# Protocol: setting the density of Ge3Bi2O9 (P6_3/m) through the biaxial strain in the (0001) plane

The aim of this experiment is to find the biaxial strain in the (0001) plane at which Ge3Bi2O9 (P6_3/m) has a density of 6.13 g/cm³, with a tolerance of 0.01 g/cm³. The runs use r2SCAN in VASP 6.6.1. We can perform runs at 0, +0.5, +1 and +1.5 %, but at no other settings.

At 0 %, the starting point, the calculation gives 6.17 g/cm³. The present result is too high, and stretching a crystal usually lowers its density. This points to +1 % as the next setting. There the value comes out at 6.09 g/cm³.

Assuming a straight-line dependence through the last two runs, the target would be met at about +0.50 %. At +0.5 %, the nearest available setting, the result is 6.13 g/cm³. With this the target of 6.13 g/cm³ is met within the tolerance, and the search is complete.